The task is to find the biaxial strain in the (001) plane for which the volume per atom of AlGaCu2O4 (Imm2) equals 10.51 Å³, allowing 0.01 Å³. Runs are done with PBEsol in VASP. The available settings are -1, -0.5, 0, +0.5 and +1 %. No runs are possible between or beyond them.

Run 1, at 0 %, gives 10.44 Å³.

As the value is too low and stretching a crystal usually gives it more volume, the search moves to +0.5 %. This gives 10.51 Å³. Inside the tolerance, so search finished. Total: two runs.